Tuning the volume per atom of Pd (fcc) by pressure

For Pd (fcc) I look for the pressure that brings the volume per atom to 13.2 Å³ within 0.1 Å³. The runs are r2SCAN calculations done in the unnamed code. I can only run calculations at the following settings: -2, 0, 2.1, 9, 15 and 30 GPa.

Beginning with 0 GPa, I get 14.9 Å³. The value so far is too high. Since pressure lowers the volume per atom, I move to 15 GPa, which gives 13.9 Å³. On a straight line through the last two runs the target lies at about 25.5 GPa, so I go to 30 GPa, the nearest setting on offer. It gives 13.3 Å³. This meets the target of 13.2 Å³ within the tolerance, so no further run is needed.

For reference, here are all the runs described so far, in the order they were made.

| pressure (GPa) | volume per atom (Å³) |
|---|---|
| 0 | 14.9 |
| 15 | 13.9 |
| 30 | 13.3 |